Using PBE in VASP, we search for the share of As replaced by Sb that gives Al2Ga3As4P (Cm) a density of 4.64 g/cm³, within 0.02 g/cm³. The choice is limited to 0, 25, 50, 75 and 100 %, because runs were possible only at these settings.

The first run, at 25 %, gives 4.38 g/cm³. Because the value is too low and one run gives no direction, a second calculation is done at 75 %. The result is 4.57 g/cm³. A linear estimate based on the last two runs points to about 93 %. We therefore run at 100 %, the closest available setting, and obtain 4.63 g/cm³. This is within the tolerance, so the search ended after three runs.